Calculations with r2SCAN+rVV10 in VASP 6.6.1 were run one candidate at a time to find which of 10 crystals of space group P6_3mc gives a volume per atom of 24.1 Å³ within 0.6 Å³. The candidates and their known mean atomic mass were as follows.

```
candidate  mean atomic mass (u)
MoTeSe                      101
TaBC2                        54
SnS2                         61
VBC2                         21
GaInTe2                     110
SnSeS                        77
PbS2                         90
SrSnO3                       51
GeC                          42
HfSiC2                       58
```

The candidates were ordered using a trend found in earlier results for crystals of space group P6_3mc: those with a higher mean atomic mass mostly had a larger volume per atom.

Run one was done for SrSnO3 and gave 16.0 Å³. Since the value fell short of the target, PbS2 was chosen for its higher mean atomic mass of 90 u. The result was 24.2 Å³. This crystal fulfilled the target, 24.1 Å³, and the search ended after two runs.